Which of the crystals of space group Cm that contain sulfur has the wanted band gap?

Here the question is which of 11 crystals of space group Cm that contain sulfur reaches a band gap of 0.20 eV, give or take 0.05 eV. The band gap is computed for one candidate at a time, with revPBE in GPAW 26.7.0. The atomic positions and cell shapes had already been relaxed with PBEsol, not with the method used for these calculations. For all candidates, the mean atomic mass is known in advance:

| candidate | mean atomic mass (u) |
|---|---|
| ZrTi3S4O4 | 35.59 |
| AlGaIn2S6 | 51.87 |
| Sc2AlGaS6 | 37.90 |
| Ge3Sn3Te3SeS2 | 91.66 |
| ScAlGaInS6 | 44.88 |
| ZrTi3SO7 | 31.57 |
| ZrTi3S7O | 39.60 |
| Hg2SeS | 128.05 |
| ZrTi3S8 | 40.94 |
| Zn4CdTeS4 | 62.98 |
| ZnCd6Te6S | 109.82 |

We can use a trend from earlier results for crystals of space group Cm that contain sulfur: those with a higher mean atomic mass mostly show a smaller band gap.

The first candidate is Sc2AlGaS6, and its band gap comes out as 1.29 eV.

Since the result is above the target, the next candidate should have a higher mean atomic mass. We choose Ge3Sn3Te3SeS2 (91.66 u), which gives 0.21 eV.

With this result inside the tolerance, the search stops here, after two runs.